Transverse speed of sound among crystals of space group P4/mmm

Among 11 crystals of space group P4/mmm, one with a transverse speed of sound of 3.88 km/s, within 0.10 km/s, was sought. Candidates were calculated one after another with PBEsol, using SIESTA.

The candidates are listed below with their known mean atomic mass.

| candidate | mean atomic mass (u) |
|---|---|
| BaSrBiCl | 117.3 |
| BaSrAsCl | 83.8 |
| BaSrPCl | 72.8 |
| CuGePF | 46.5 |
| YScN2 | 40.5 |
| Nb2SiN | 57.0 |
| Zr2CN | 52.1 |
| BaSrSbCl | 95.5 |
| Ba2ZrTaO6 | 64.3 |
| Ca6SiGeO2 | 37.3 |
| NiCu6Pt | 79.4 |

In earlier results for crystals of space group P4/mmm, those with a higher mean atomic mass tended to have a lower transverse speed of sound. Candidates were chosen with this in mind.

The first candidate was Zr2CN, whose transverse speed of sound came out as 5.15 km/s.

Too high. The search moved to a higher mean atomic mass and chose NiCu6Pt, at 79.4 u, which gave 2.39 km/s.

The straight line through the last two points reached the target at a mean atomic mass near 64.7 u. The next candidate was therefore Ba2ZrTaO6, whose mean atomic mass is 64.3 u. It gave 3.63 km/s.

A straight line through the last two results put the target at a mean atomic mass of about 61.3 u. Of the remaining candidates, Nb2SiN came nearest, at 57.0 u, and it gave 3.84 km/s.

This was the crystal sought, and the search ended after four runs.